Which of the crystals of space group Pa-3 has the wanted minimum optical phonon frequency

Which of 10 crystals of space group Pa-3 has a minimum optical phonon frequency of 118.1 cm⁻¹, within 5.0 cm⁻¹? The minimum optical phonon frequency is calculated with PBEsol in VASP 6.6.1, one candidate at a time.

The following table shows the mean nearest-neighbour distance of each candidate. These values come from earlier calculations.

| candidate | mean nearest-neighbour distance (Å) |
|---|---|
| FeSe2 | 2.358 |
| CuBr | 2.430 |
| GeO2 | 1.926 |
| MgTe2 | 2.822 |
| SiP2 | 2.236 |
| NiP2 | 2.210 |
| MgS2 | 2.250 |
| MgF2 | 2.018 |
| AlSb | 2.651 |
| CdTe2 | 2.838 |

For crystals of space group Pa-3, the mean nearest-neighbour distance and the minimum optical phonon frequency tend to move in opposite directions. Earlier results show that a larger mean nearest-neighbour distance mostly means a lower minimum optical phonon frequency. The search follows that hint. The search opens with AlSb. Its minimum optical phonon frequency is 53.3 cm⁻¹. The result falls short. We turn to a crystal with a smaller mean nearest-neighbour distance: MgS2, at 2.250 Å. Its result is 113.4 cm⁻¹. The result falls within the tolerance. This is the crystal the search set out to find.